## Finding the pressure that gives InN (wurtzite) a target Debye temperature

We want to find the pressure at which InN (wurtzite) has a Debye temperature of 354.3 K, to within 2.0 K, using PBEsol in Quantum ESPRESSO 7.5. Runs are only possible at the following settings: 0, 5, 10, 15 and 20 GPa.

The first run, at 0 GPa, gives 374.4 K. The first run used the setting at the very end of the range, and its result came out too high. That leaves only the settings on one side of it, so the next run used 10 GPa, which gave 354.4 K. This meets the tolerance, and the search is finished.